The search covers 11 films that contain oxygen and seeks an electron affinity of 5.93 eV, within 0.10 eV, using PBEsol in CP2K for one candidate after another. A separate method, r2SCAN, supplies the relaxed crystal structures used here.

The following table gives the band gap of each candidate from earlier calculations.

```
candidate,crystal structure,film,band gap (eV)
YNbO4(001),P2/c,10.5 Å,3.496
MgHfIn2O6(11-20),P-3m1,5.2 Å,1.735
SrZrO3(001),Pnma,5.8 Å,3.379
LiSbO3(11-20),R-3,5.2 Å,1.906
Na3In2CoO6(010),C2/m,14.1 Å,0.535
In2O3(100),C2/m,5.8 Å,0.734
TaVO5(010),P2_1/m,3.7 Å,1.828
Sr2MgWO6(100),I4/m,11.0 Å,1.906
NbVO5(010),Cm,9.3 Å,1.560
LiGaPb2O6(10-10),P-31m,14.0 Å,0.151
RbSrCO3F(11-20),P-6m2,10.5 Å,3.637
```

The search relies on a trend from earlier results for films that contain oxygen: where the band gap is larger, the electron affinity is mostly smaller. The first candidate is In2O3(100). Its electron affinity is 5.69 eV. That is too low, so the next candidate has a smaller band gap: Na3In2CoO6(010), with a band gap of 0.535 eV. It gives 3.21 eV. The step to Na3In2CoO6(010) goes the wrong way despite the rule of thumb. The band gap guides the search only roughly. Since the value lies below the target, the search picks LiGaPb2O6(10-10), whose band gap of 0.151 eV is smaller. It gives 5.99 eV. The search ends here, after three runs, with this crystal as the answer.